**Search among crystals of space group C2/m for a target bulk modulus**

The bulk modulus of 10 crystals of space group C2/m is calculated one candidate at a time, with PET-OMat-S in UPET 0.3.1, until one reaches 83 GPa within 6 GPa. The volume per atom of each candidate, known from earlier calculations, is listed below.

| candidate | volume per atom (Å³) |
|---|---|
| Ta2O5 | 18.6 |
| HfTi3C4 | 10.8 |
| ZrPt2SnS8 | 22.3 |
| Co2Ni3Si10 | 13.0 |
| Co5Pd3 | 12.7 |
| NaLiPd6 | 15.4 |
| ZrHf2CrC4 | 11.7 |
| NiCu7 | 11.6 |
| Sc5AlN6 | 11.1 |
| Sc4In3N7 | 12.2 |

Within crystals of space group C2/m, earlier results show volume per atom and bulk modulus mostly moving in opposite directions, a larger volume per atom with a lower bulk modulus. This guides the search. For Sc5AlN6, the first candidate, the bulk modulus is 198 GPa. This is too high, so the next candidate has a larger volume per atom: Ta2O5, with 18.6 Å³. It gives 80 GPa. Ta2O5 meets the target with 80 GPa, after two runs.